Calculations with PBEsol in VASP are used to find the biaxial strain in the (010) plane at which the mean nearest-neighbour distance of HfTi2NiSi4 (Pm) comes to 2.4292 Å, within 0.0004 Å. Calculations can be carried out only at the following settings: -3, -2, -1 and 0 %.

A first run was made at −1 %, giving 2.4356 Å. The value obtained so far is too high. Since stretching a crystal usually moves its atoms apart, the next run is made with −3 %, which gives 2.4292 Å. The result lies within the tolerance of the target, and no further runs are made. In total, two runs were required.